Target: a mean nearest-neighbour distance of 2.3985 Å for GaS (single layer), within 0.0020 Å. The biaxial strain in its plane is varied, and each run is calculated with PBE in GPAW. The available settings are limited to 0, +1.2, +2.4 and +3.6 %.

We start at +3.6 % and obtain 2.4124 Å. The result so far is too high. The search continues on the side indicated by the fact that stretching a crystal usually moves its atoms apart, with +1.2 % giving 2.3866 Å.

A straight line through the last two runs reaches the target at about +2.3 %. The nearest available setting, +2.4 %, gives 2.3994 Å. The result is within tolerance, which ends the search after three runs.